Finding the biaxial strain in the (0001) plane that gives ZrHfTiN3 (P3m1) a desired strain normal to the plane

The question addressed here is at which biaxial strain in the (0001) plane the strain normal to the plane of ZrHfTiN3 (P3m1) reaches 0.831 %, within 0.100 %, and it is answered by r2SCAN calculations in VASP. Calculations are available only at -1.6, -0.8, +0.8 and +1.6 %, so the answer can be given only in terms of these settings.

The first run, at +1.6 %, gives -1.188 %. The value obtained so far is too low, and since a crystal that is stretched in a plane usually gets thinner across it, the next run was placed at +0.8 %, which gave -0.589 %. A straight line through the last two runs reaches the target at about -1.10 %. The nearest available setting is -0.8 %, which gives 0.582 %. The direction was right but the step was too small, so the search moves on to -1.6 %, where the result is 1.185 %. Since the target of 0.831 % falls between the results at -1.6 % and -0.8 %, two adjacent settings, and neither is within the tolerance, the search concludes without a match. The nearer of the two is -0.8 %, which gave 0.582 %, and a linear interpolation suggests that the target would be reached near -1.13 %.